# Searching crystals of space group I4/mmm for a chosen quasiparticle mass enhancement

The goal here is to find, among 11 crystals of space group I4/mmm, a crystal with a quasiparticle mass enhancement of 2.076, within 0.050. Each candidate is calculated separately with PBEsol+DMFT in w2dynamics 1.1.5 on the bands of Quantum ESPRESSO 7.5. Before these calculations, the structures had been relaxed with another method, PBEsol. The DMFT results are for the paramagnetic state at 600 K. Earlier calculations give the maximum lasting d-shell moment for every candidate, as shown in the following table.

| candidate | max. lasting moment of a d shell (μB) |
|---|---|
| Al3Ni4 | 0.078 |
| LaRu2Ge2 | 0.072 |
| Co4Pt5 | 1.221 |
| Al3Fe2 | 0.299 |
| LaRh2Ge2 | 0.070 |
| VPd3 | 0.935 |
| Co5Ni4 | 0.944 |
| InCo4Sn2Sb | 0.202 |
| V8Cr | 0.272 |
| FeSiGe | 0.252 |
| Al3Co4 | 0.666 |

Earlier results for crystals of space group I4/mmm show that those with a larger maximum lasting d-shell moment mostly have a larger quasiparticle mass enhancement. We use this to guide the choice of the next candidate.

First, we calculate InCo4Sn2Sb. The result is 1.419. The value falls short of the target, so we go to a larger maximum lasting d-shell moment. For Al3Co4 (maximum lasting d-shell moment 0.666 μB), the result is 2.351. The value lies above the target. We therefore choose a crystal with a smaller maximum lasting d-shell moment, namely Al3Fe2 (0.299 μB), which gives 1.450. The search ends without finding the crystal. As the rule guiding the search and the results so far suggest, its maximum lasting d-shell moment should be between 0.299 μB and 0.666 μB. No candidate that has not yet been tried lies in this interval. Of the crystals computed, Al3Co4 gave the closest value, 2.351.